**Searching crystals that contain gallium for a target estimated Vickers hardness**

The question here is which of 10 crystals that contain gallium has an estimated Vickers hardness of 4.94 GPa, within 0.30 GPa. We calculate the estimated Vickers hardness one candidate at a time, with r2SCAN+D3(BJ) in VASP. Each candidate's mean nearest-neighbour distance is known from previous calculations and is listed below.

```
candidate     structure  mean nearest-neighbour distance (Å)
GaInSb2            P3m1                                2.696
AlGaIn2P4          P3m1                                2.417
AlGaIn2Sb4         Pmm2                                2.704
GaN            wurtzite                                1.944
GaSb           wurtzite                                2.638
Al4Ga2Sb3As3         Pm                                2.513
GaInAs2            P3m1                                2.494
Al3GaSb2As2        Amm2                                2.521
AlGaIn2N4         P-42m                                1.974
Ga3As2P            Imm2                                2.381
```

In earlier results for crystals that contain gallium, the estimated Vickers hardness was mostly lower where the mean nearest-neighbour distance was larger. We use that to pick the next candidate. To begin, we calculate AlGaIn2N4 and obtain 12.23 GPa. The result is above the target. Next is Ga3As2P, whose mean nearest-neighbour distance is larger at 2.381 Å, and it comes out at 7.86 GPa. Going by a straight line through the last two points, the target should sit at a mean nearest-neighbour distance of about 2.653 Å. The best match still available is GaSb, with 2.638 Å. Its result is 5.14 GPa. The result of 5.14 GPa for GaSb is within tolerance, and the search ends here after three runs.